At which strain along [100] under uniaxial stress does the mean nearest-neighbour distance of In8CuAg3 (C222) reach 2.8909 Å, within 0.0007 Å? I answer this question with PBE calculations in VASP. The settings at which I am able to carry out runs are -2.4, -1.6, -0.8 and 0 %.

The first run, at 0 %, gives 2.9051 Å. My result is too high at this point. Since stretching a crystal usually moves its atoms apart, the next setting should be -0.8 %. It gives 2.9000 Å. The linear estimate from the last two runs puts the target at about -2.23 %. The nearest setting I can use is -2.4 %, and there I get 2.8910 Å. This result lies within the tolerance of the target value, so no further run is needed.